# Dependence of the volume per atom of LiNbO2 (P6_3/mmc) on the pressure and choice of a working point

At which pressure does the volume per atom of LiNbO2 (P6_3/mmc) reach 9.448 Å³, within 0.010 Å³? This is answered by calculations with PBE+SOC in the unnamed plane-wave code. We can perform runs at 0, 1.5, 3 and 4.5 GPa, but at no other settings.

Run 1 is made at 0 GPa. It gives 9.722 Å³. So far the result is too high. It is known that pressure lowers the volume per atom. The search therefore continues with 3 GPa, and the calculation returns 9.534 Å³. Assuming a straight-line dependence through the last two runs, the target would be met at about 4.4 GPa. At 4.5 GPa, the nearest available setting, the result is 9.447 Å³. With 9.447 Å³, the run at 4.5 GPa meets the target. The answer is therefore 4.5 GPa, found after three runs.